**Finding a crystal with a wanted maximum zone-centre phonon frequency without LO shift among crystals that contain germanium**

We calculate the maximum zone-centre phonon frequency without LO shift of 11 crystals that contain germanium with RPBE in SIESTA, one candidate at a time, until one comes within 30.00 cm⁻¹ of 860.84 cm⁻¹. Each candidate's volume per atom is known from previous calculations and is listed below.

| candidate | structure | volume per atom (Å³) |
|---|---|---|
| SiGeO4 | F-43m | 19.92 |
| NbGe2Sn | P-4m2 | 29.50 |
| CoGe | P2_13 | 12.82 |
| Ge2SnPb | P-4m2 | 33.49 |
| Mg2GeSe3 | P-3m1 | 22.93 |
| CdGeN2 | P3m1 | 14.77 |
| Ti2SiGe | C2/m | 15.96 |
| HfSi2GeO8 | Immm | 9.95 |
| MgGeN2 | P3m1 | 12.91 |
| ZrGe2Sn | P-4m2 | 31.41 |
| Si3GeO8 | Cmmm | 8.67 |

Earlier results for crystals that contain germanium show that those with a larger volume per atom mostly have a lower maximum zone-centre phonon frequency without LO shift. This guides which candidate to try next.

We start with MgGeN2, which gives 761.90 cm⁻¹.

Since we fell short, the next choice is HfSi2GeO8, with a smaller volume per atom of 9.95 Å³. Its result is 877.48 cm⁻¹.

That matches 860.84 cm⁻¹ within the tolerance, so this crystal is the one, found after two runs.